The aim is to find the pressure at which the electronic permittivity of SiC (zinc blende) reaches 6.870, to within 0.006. This is determined from calculations with PBE in Quantum ESPRESSO. Results can only be obtained for 0, 2.5, 5, 7.5 and 10 GPa.

The search begins at 0 GPa, which gives 6.955. With the first result too high at an end of the range, only one side of the settings was left to try. Setting 5 GPa came next and yielded 6.894.

A linear estimate from the last two runs puts the target at roughly 7.0 GPa. The closest setting available is 7.5 GPa, and it gives 6.867. The target is met at 7.5 GPa, where the value is 6.867. The search took three runs.